The aim is to find, among 12 crystals of space group Ama2, one with a volume per atom of 32.070 Å³ to within 0.600 Å³. Each candidate is calculated in turn with MACE-MPA-0 in MACE 0.3.16. The table below lists the mean atomic mass of each candidate, which is already known:

| candidate | mean atomic mass (u) |
|---|---|
| ZnCu2GeTe4 | 96.94 |
| MgZnO2 | 30.42 |
| ZnCu2GeS4 | 49.17 |
| GaInCu2Se4 | 78.44 |
| KLi2AuO2 | 46.99 |
| WMo | 139.90 |
| Cr2MoSi | 57.01 |
| Ag2GePbTe4 | 125.75 |
| Fe2PbO4 | 54.70 |
| MgAg2GeSe4 | 78.57 |
| KVCu2Se4 | 66.63 |
| GaCd2AgO4 | 58.30 |

In earlier results for crystals of space group Ama2, the mean atomic mass and the volume per atom mostly rose together, with a higher mean atomic mass matching a larger volume per atom. This informs which candidate comes next. The first candidate is GaInCu2Se4, and its volume per atom comes out as 24.053 Å³. The result falls short of the target. We move to a higher mean atomic mass and take Ag2GePbTe4 (125.75 u), which yields 31.971 Å³. That meets the target of 32.070 Å³ within the tolerance. The search ends here, after two runs.